### Pressure as a means of setting the lattice parameter a of Ni2SeO (P4/mmm)

At what pressure does the lattice parameter a of Ni2SeO (P4/mmm) reach 3.21 Å, within 0.01 Å? We answer this with PBEsol calculations in Quantum ESPRESSO 7.5. Runs are limited to 0, 2.5, 5 and 7.5 GPa, and no intermediate settings are available.

The first run, at 0 GPa, gives 3.26 Å. Physically, pressure usually shortens the lattice parameters. As the value so far is too high, the next run was made with 5 GPa, which yields 3.23 Å. Drawing a straight line through the two most recent points gives about 8.3 GPa for the target. The closest setting we can use is 7.5 GPa, and it yields 3.21 Å. With this, the target of 3.21 Å is met within the tolerance, and the search stops here.